The task is to find the biaxial strain in the (100) plane at which the density of Ni2Pt2Si3Ge (Pm) reaches 9.624 g/cm³, within 0.020 g/cm³. PBE calculations in VASP provide the answer. The available runs cover -2, -1, 0, +1 and +2 % and no settings in between.

A first calculation at 0 % returns 9.726 g/cm³. The current result is too high, and stretching a crystal usually lowers its density. The search therefore tries +1 % next and obtains 9.618 g/cm³. That meets the target of 9.624 g/cm³ within the tolerance, and the search stops. Interpolation places exactly 9.624 g/cm³ at about +0.94 %.